Using UPET 0.3.1 with PET-MAD-S 1.6, we search for the biaxial strain in the (0001) plane at which MgSiAsP (R3m) reaches a volume per atom of 23.589 Å³, within 0.100 Å³. Calculations are available only at the following settings: -3, -1.5, 0, +1.5 and +3 %.

At 0 %, the first calculation gives 22.585 Å³. The value so far is too low. Since stretching a crystal usually gives it more volume, the next setting should lie on the side this indicates, so we try +1.5 %. It gives 23.091 Å³. A linear estimate from the last two runs puts the target at about +3.0 %. The nearest setting we can use is +3 %, and it gives 23.592 Å³. This is within the tolerance of the target, so the search ends here.